Objective: one of 8 crystals of four elements with a minimum direct gap of 0.47 eV, to within 0.10 eV. Method: PBE in SIESTA 5.4.2, one candidate per run.

Previously calculated mean nearest-neighbour distances for all candidates are as follows.

| candidate | mean nearest-neighbour distance (Å) |
|---|---|
| Na3ScI4F2 (I4/mmm) | 2.57 |
| Cd5TeSe3S (Imm2) | 2.66 |
| Ba2TaBiO6 (R-3) | 2.19 |
| ZrHfGe2O6 (P4/mmm) | 2.23 |
| GaInCu2S4 (I-4) | 2.36 |
| Na2HfZnO4 (C2/m) | 2.20 |
| BaZr2PbO6 (Pmm2) | 2.21 |
| ScAl2GaO6 (R3) | 1.92 |

Among crystals of four elements, previous calculations indicate that those with a larger mean nearest-neighbour distance mostly have a smaller minimum direct gap, which is used to select the next candidate.

Initial candidate: ScAl2GaO6, with 4.27 eV.

Since the result is too high, the next candidate has a larger mean nearest-neighbour distance. Na3ScI4F2, with 2.57 Å, gives 2.64 eV.

The next candidate, Cd5TeSe3S, has a larger mean nearest-neighbour distance of 2.66 Å, chosen because the last result was too high. Its result is 0.50 eV.

This is the crystal that was sought, and the search ends.